# Finding the biaxial strain in the (001) plane that gives Pb5Te4S (I4/mmm) a target density

At what biaxial strain in the (001) plane does the density of Pb5Te4S (I4/mmm) reach 7.892 g/cm³, within 0.020 g/cm³? We answer this with PBEsol calculations in VASP. Calculations can only be run at the following settings: -1, 0, +1 and +2 %.

The run at 0 % comes out at 8.194 g/cm³.

Because stretching a crystal usually lowers its density, a result that is too high calls for a move towards +2 %. That run gives 7.894 g/cm³.

This is close enough to 7.892 g/cm³, and the search ends after two runs.